# Search over biaxial strain in the (111) plane for a prescribed strain normal to the plane in C (diamond)

The aim is to find the biaxial strain in the (111) plane at which the strain normal to the plane of C (diamond) equals -0.067 % to within 0.010 %. Calculations were performed with PET-OMat-S in UPET 0.3.1. Within this data set, the setting takes the values -1, -0.5, +0.5 and +1 % only.

At -0.5 %, the first calculation yields 0.049 %. The result is too high. The side of the next step is fixed by the fact that a crystal that is stretched in a plane usually gets thinner across it, and the run at +0.5 % gave -0.066 %. The result agrees with the target of -0.067 % within the tolerance, so no further runs were made.